It was to be found which of 13 crystals of space group P3m1 reaches a density of states near the Fermi level of 0.662 states/eV per atom, within 0.020 states/eV per atom. For this, the candidates were calculated one at a time with PBEsol, using CP2K. The calculations were done on structures that had previously been relaxed with r2SCAN. The following table lists the mean atomic mass of each candidate, as already known:

```
candidate  mean atomic mass (u)
CuAuSnBi                    147
ZrNb2MoN4                    54
ZrHfSnS6                     65
ZrW2MoN4                     76
Hf3Nb3C4                     86
NbWMoC3                      68
Al3NiPt                      67
VMo2SiC4                     40
Ta2NbMoP4                    84
AlW                         105
Re7W3                       185
ZrHfSnSe6                    96
TaAl                        104
```

In the search, use was made of earlier results for crystals of space group P3m1, which show that a higher density of states near the Fermi level is mostly found together with a higher mean atomic mass.

For ZrNb2MoN4, the first candidate, the density of states near the Fermi level came out as 0.317 states/eV per atom.

Too low a result was obtained, and the next candidate, AlW, was picked for its higher mean atomic mass of 105 u. Its result is 0.651 states/eV per atom.

This lies within the tolerance, and the search was stopped after two runs, with this crystal as the result.